The goal was to find, among 13 crystals of space group C2/m, a crystal with a formation energy of −2.948 eV/atom, give or take 0.080 eV/atom. Candidates were calculated one by one with r2SCAN in VASP.

Earlier calculations had already given the mean nearest-neighbour distance of each candidate, as listed below.

```
candidate	mean nearest-neighbour distance (Å)
W5Se8	2.51
In4TeS3	2.58
TiNb4CN4	2.16
TiAl6W	2.68
Ge3SnS4	2.59
CdPb3Se4	2.94
Ge3Te2Se	2.88
W3Mo2	2.74
Ca2PtRhO6	2.07
LaAlAg2O4	2.02
HfTi3C4	2.17
LiTaO3	1.99
WSnTe3Se	2.70
```

The choice of candidates drew on a pattern seen earlier in crystals of space group C2/m: where the mean nearest-neighbour distance was larger, the formation energy was mostly higher as well. First came W3Mo2, and its formation energy turned out to be −0.002 eV/atom. Too high, and the search moved to a smaller mean nearest-neighbour distance, choosing LiTaO3 (1.99 Å), which gave −2.910 eV/atom. With that result, the search had found its crystal after two runs.